At which biaxial strain in the (100) plane does the volume per atom of InCuTe2 (I-42d) reach 29.93 Å³, within 0.03 Å³? PBEsol calculations in VASP answer this. Only the settings -0.75, 0, +0.75 and +1.5 % can be computed.

At 0 %, the first run yields 29.61 Å³.

The current value is too low, and stretching a crystal usually gives it more volume. This points to +1.5 % as the next setting. It gives 29.94 Å³.

That result meets the target of 29.93 Å³ within the tolerance. The search stops after two runs.

By interpolation, the setting for exactly 29.93 Å³ is about +1.455 %.